This memo sets out a search for the strain along [100] under uniaxial stress giving NaLuC4 (Cm) a density of 4.550 g/cm³ within 0.005 g/cm³, using PET-OMAD-S calculations in UPET. Calculations can only be run at the following settings: -2, -1, 0, +1 and +2 %.

The initial run was made at 0 % and gave 4.595 g/cm³. The value so far is too high. Since stretching a crystal usually lowers its density, the next setting is +1 %, on the side this indicates. It gives 4.564 g/cm³. The step helped but did not go far enough. The next run, at +2 %, gives 4.541 g/cm³. The target of 4.550 g/cm³ falls between the results for the neighbouring settings +1 % and +2 %. Neither is within tolerance, so the search closes with no setting found. The best available is +2 % at 4.541 g/cm³, and a straight-line estimate puts the target near +1.6 %.